## The strain along [010] under uniaxial stress at which Rb2NiTe2 (Immm) reaches the wanted transverse strain

Our aim was to tune the strain along [010] under uniaxial stress until the transverse strain of Rb2NiTe2 (Immm) came within 0.1 % of 0.5 %. All runs were done in MACE with MACE-MPA-0. Our choice was restricted to the settings we could actually run, which were -2, -1, +1 and +2 %.

The first run, at +2 %, gives −0.5 %.

Since a crystal that is stretched in one direction usually shrinks across it and our value was too low, it made sense to try +1 % next. That run gave −0.2 %.

The linear estimate from the last two runs is about −1.3 %. We used −1 %, the nearest available setting, which gives 0.2 %.

A straight line through the last two runs reaches the target at about −2.5 %. The nearest setting we can use is −2 %, and it gives 0.5 %.

This meets the target of 0.5 % within the tolerance, which ends the search.

Here are all of the runs from this section, listed in the order they were carried out.

| strain (%) | transverse strain (%) |
|---|---|
| 2 | −0.5 |
| 1 | −0.2 |
| −1 | 0.2 |
| −2 | 0.5 |